The aim was to find the biaxial strain in the (001) plane at which the strain normal to the plane of ZrSi4GeN8 (I-4) reached -2.5 %, within 0.3 %. This was determined by calculations with PBE in VASP 6.6.1. Only the settings -1.6, -0.8, +0.8 and +1.6 % were open to calculation.

At -1.6 %, the starting point, the result was 2.5 %.

It was known that a crystal that is stretched in a plane usually gets thinner across it. As the value was too high, -0.8 % was chosen next, and it gave 1.2 %.

From the last two runs, a linear estimate placed the target at roughly +1.48 %. The nearest setting available was +1.6 %, which gave -2.7 %.

This was within the tolerance, and the search ended.